**The effective electron mass of crystals that contain ruthenium and the search for a specified value**

The task is to identify which of 8 crystals that contain ruthenium has an effective electron mass of 1.42 mₑ, within 0.03 mₑ. The effective electron mass is calculated with r2SCAN in GPAW, one candidate at a time. Earlier calculations provide the minimum direct gap for every candidate, as given in the following table.

| candidate | structure | minimum direct gap (eV) |
|---|---|---|
| Ru2Ge3 | P-4c2 | 0.440 |
| Ga3Ru | P4_2/mnm | 0.919 |
| RuP2 | Pnnm | 1.105 |
| TiRuO3 | R-3 | 0.723 |
| TiRuO3 | R3c | 0.631 |
| In3Ru | P4_2/mnm | 0.766 |
| TiRuTe | half-Heusler | 1.684 |
| TiRuO3 | Cc | 1.024 |

Since earlier results for crystals that contain ruthenium show a smaller effective electron mass mostly where the minimum direct gap is larger, the candidates are chosen with this in view. The search begins with In3Ru, which gives 0.68 mₑ. This is too low, so a crystal with a smaller minimum direct gap is taken next. The choice is Ru2Ge3, with a minimum direct gap of 0.440 eV, and it gives 1.91 mₑ. The last two results, joined by a straight line, point to a minimum direct gap of about 0.570 eV. Calculation for the nearest remaining candidate, TiRuO3 (R3c) with 0.631 eV, returns 1.43 mₑ. The search among the crystals is therefore complete, with this crystal meeting the target of 1.42 mₑ.